**Strain along [010] under uniaxial stress needed to reach a target uniaxial stress for ZnCdSeS (Pm)**

At which strain along [010] under uniaxial stress does the uniaxial stress of ZnCdSeS (Pm) reach -1.3 GPa, within 0.1 GPa? Calculations with r2SCAN in VASP 6.6.1 answer this. Sampling is restricted to -2, -1, +1 and +2 %, with nothing in between.

With -1 % as the starting point, the value is -0.7 GPa.
It is known that more stretching needs more tensile stress. With the current value too high, that points to -2 %, and the run there gives -1.4 GPa.
This falls within the tolerance, so the search for -1.3 GPa ends with two runs.